At what share of Ni replaced by Ir is the entropy at 298 K of NiSi2 (fluorite) 24.50 J/(K·mol of atoms), to within 0.20 J/(K·mol of atoms)? We find out with r2SCAN calculations in VASP 6.6.1. Runs are possible only at 0, 25, 50 and 75 %.

A run at 25 % opens the search with 21.42 J/(K·mol of atoms). The value lies below the target, and a single point gives no direction. We therefore try 50 % and get 22.89 J/(K·mol of atoms).

A straight line through the last two runs reaches the target near 77 %. The nearest available setting is 75 %, which gives 24.57 J/(K·mol of atoms). That is within the tolerance. The search ends after three runs.